The aim was to find the biaxial strain in the (11-20) plane at which Al2GaInS6 (R3) has a band gap of 1.229 eV, to within 0.020 eV, using LDA calculations in GPAW 26.7.0. Calculations are available only at 0, +1.2, +2.4 and +3.6 %, so the answer is limited to these settings.

At 0 %, the starting point, the result is 1.678 eV. With the first run at an extreme setting giving too high a value, there was only one way to go, and +1.2 % was run next, giving 1.528 eV.

A linear estimate from the last two runs points to about +3.6 %. We used +3.6 %, as near to this as possible, and found 1.216 eV. With this the target of 1.229 eV is met within the tolerance, and the search is complete.